# Finding a target net spin moment per atom in crystals of space group R3m that contain selenium

Goal: among 8 crystals of space group R3m that contain selenium, find one whose net spin moment per atom is 0.994 μB within 0.040 μB. Calculations use PBEsol in VASP, one crystal at a time.

Here is the volume per atom of each candidate, taken from earlier calculations.

```
candidate  volume per atom (Å³)
MnGeTeSe                  22.16
Co3Si2SeS                 12.77
FeBiSe3                   23.29
CrCdTeSe                  27.98
CrAgSe2                   20.24
CrCdSe2                   25.61
NaGdSeS                   23.95
Co3Sn2SeO                 14.59
```

We use a trend from earlier results for crystals of space group R3m that contain selenium: where the volume per atom is larger, the net spin moment per atom is mostly larger. We calculate FeBiSe3 first and get 0.554 μB. Since the result is too low, the next candidate has a larger volume per atom: CrCdTeSe, at 27.98 Å³, giving 1.000 μB. The result meets the target of 0.994 μB, so this is our crystal.